Task: find the pressure at which Ga3AlAs4 (P-43m) has a band gap of 1.533 eV ± 0.020 eV, using r2SCAN in GPAW. The available settings are 0, 2, 4 and 6 GPa, and no others.

Starting point: 6 GPa, giving 1.675 eV. The first run used an end setting of the range and its result was too high, so only settings on one side remain. The next is 4 GPa, which gives 1.601 eV.

The linear estimate from the last two runs is about 2.2 GPa, so the next run is at 2 GPa, the closest available setting: 1.494 eV. The search ends without a match. 2 GPa and 4 GPa are adjacent settings whose results bracket 1.533 eV, but neither is within the tolerance. Closest: 2 GPa, giving 1.494 eV. A straight line between the two reaches the target near 2.7 GPa.